We calculate the mean nearest-neighbour distance of CdF2 (fluorite) with PBE in VASP at several values of the strain along [001] under uniaxial stress until it equals 2.3662 Å within 0.0005 Å. The calculations can be run at -3, -2, -1 and 0 % and at no other setting.

The run at 0 % comes out at 2.3764 Å.

Because stretching a crystal usually moves its atoms apart, a value that is too high calls for −2 %. Result: 2.3694 Å.

The last two runs, joined by a straight line, point to about −2.9 %. At −3 %, the closest available, the result is 2.3662 Å.

This is within the tolerance of the target, so the search ends.